### The maximum zone-centre phonon frequency without LO shift of HfO2 (Pnma) as a function of biaxial strain in the (001) plane

I looked for the biaxial strain in the (001) plane at which HfO2 (Pnma) has a maximum zone-centre phonon frequency without LO shift of 700.26 cm⁻¹, allowing 1.00 cm⁻¹ either way, and used r2SCAN in the unnamed code for every run. Runs can be done at -2.4, -1.2, 0, +1.2 and +2.4 % and at no other setting.

I started at 0 %, which gave 706.03 cm⁻¹.

The value is too high, and one run alone does not show the direction. A second run at +1.2 % gave 700.77 cm⁻¹.

Since this lies within the tolerance, no further runs were needed. The search took two runs in total.